For CaO (rock salt), the share of Ca replaced by Mg giving a volume per atom of 13.659 Å³ within 0.200 Å³ is sought through PBE calculations in VASP. Within this study, simulations are restricted to 0, 25, 50, 75 and 100 %.

A first calculation at 100 % returns 9.575 Å³. Starting from the outermost setting produced a result that was too low. This leaves one side of the range, and 50 % is tried next, giving 12.110 Å³.

A straight line through the last two runs reaches the target near 19 %. The nearest available setting, 25 %, gives 13.152 Å³. Since the previous step did not go far enough, 0 % is tried and returns 14.090 Å³. Although the target of 13.659 Å³ falls between the results for 0 % and 25 %, neither neighbouring setting is within the tolerance. The nearest result, 14.090 Å³, comes from 0 %. Interpolating linearly gives an estimate of about 11 %.

Below, the runs appear in the order in which they were made.

```
share replaced (%)  volume per atom (Å³)
100                                9.575
50                                12.110
25                                13.152
0                                 14.090
```